### Screening crystals that contain silicon for a desired minimum direct gap

This search covers 14 crystals that contain silicon. The target is a minimum direct gap of 4.75 eV, within 0.10 eV, calculated with PBEsol in CP2K for one candidate at a time. Before these calculations, the structures were relaxed with PBE, which is not the method used here. For all candidates the mean atomic mass is known in advance, as listed here.

```
candidate        mean atomic mass (u)
Si3Ge2SnN8 (Pm)                    33
Si7SnC8 (R3m)                      26
LuTaSi2O8 (I-4)                    45
Mg2SiSnO6 (R3)                     29
SiCO4 (P-6m2)                      17
ZrSi2GeO8 (Pm)                     29
SiGe (C2/m)                        50
CdSiGeSnO7 (P1)                    40
YScSi2O7 (C2)                      27
MgSiO3 (R3c)                       20
ScInSi2O7 (C2)                     30
HfSi5N8 (Pm)                       31
Mg2TiSiO6 (R3)                     22
ScAlSi2O7 (C2)                     22
```

Earlier results for crystals that contain silicon show that those with a higher mean atomic mass mostly have a smaller minimum direct gap. This guides the choice of candidates.

The calculation for LuTaSi2O8, the first candidate, gives a minimum direct gap of 3.42 eV.

This is too low, so a crystal with a lower mean atomic mass is taken next: Si3Ge2SnN8, whose mean atomic mass is 33 u. It gives 2.42 eV.

Against the rule of thumb, Si3Ge2SnN8 lies further from the target. Other factors besides the mean atomic mass evidently play a part, and the search goes on. As the value is below the target, SiCO4 is tried next, having a lower mean atomic mass (17 u). It yields 5.61 eV.

The value lies above the target. The next candidate has a higher mean atomic mass: Mg2TiSiO6, at 22 u, which gives 3.40 eV.

Drawing a straight line through the two latest results gives a mean atomic mass of about 19 u. MgSiO3, with 20 u, is closest among those left and yields 4.77 eV.

This lies within the tolerance of the target, and the crystal is the one looked for. The search ends after five runs.